# Search among crystals that contain calcium for a target volume per atom

Among 15 crystals that contain calcium, one with a volume per atom of 9.6 Å³ is sought. The tolerance is 0.7 Å³. Candidates are calculated one after another with PBEsol in VASP 6.6.1. The following table gives the mean atomic mass of each candidate, known beforehand.

| candidate | structure | mean atomic mass (u) |
|---|---|---|
| SrCaHfTaO6 | I-4 | 58.3 |
| BaCaGe2O6 | P4/mmm | 41.9 |
| SrCaFe2O4 | P4/mmm | 37.9 |
| Ca2HfO4 | I4/mmm | 46.1 |
| Ca3CdHg2 | P-3m1 | 105.6 |
| CaSi2 | P4_132 | 32.1 |
| CaHfAu2Sn4 | P4/mmm | 135.9 |
| Ba3CaRu2S9 | P-3m1 | 62.8 |
| CaSi2O5 | C2/c | 22.0 |
| CaSe | P6_3/mmc | 59.5 |
| CaGeSnPb5O2 | Amm2 | 129.9 |
| CaTi4O8 | R-3m | 27.7 |
| Sr2CaWO6 | P2_1/c | 49.5 |
| CaHgBi | P-62m | 149.9 |
| Ca3Mn2O8 | R-3m | 27.5 |

The choice of candidates is guided by earlier results. For crystals that contain calcium, those with a higher mean atomic mass mostly have a larger volume per atom.

CaHgBi is calculated first. It gives 28.9 Å³.

The target is lower than this. A lower mean atomic mass is needed. CaSi2, with 32.1 u, yields 21.0 Å³.

Too high a value calls for a lower mean atomic mass. The next candidate is CaSi2O5, at 22.0 u. The result is 10.1 Å³.

The result matches the target of 9.6 Å³ within the tolerance. The search ends with this crystal.